For AlAs (zinc blende), the pressure is sought at which the minimum direct gap equals 2.644 eV within a tolerance of 0.040 eV. The calculations are done with PBEsol in VASP. Runs are possible at 0, 2, 4 and 8 GPa, and at no intermediate or other setting.

The search begins at 0 GPa, where the result is 1.896 eV. The first run, at the extreme setting, gave a value that was too low, which leaves only one direction open. The run at 4 GPa comes next and yields 2.288 eV. The straight line through the two most recent results meets the target at roughly 7.6 GPa. At 8 GPa, the nearest setting available, the result is 2.623 eV. This lies within the tolerance of the target value, and no further runs are needed.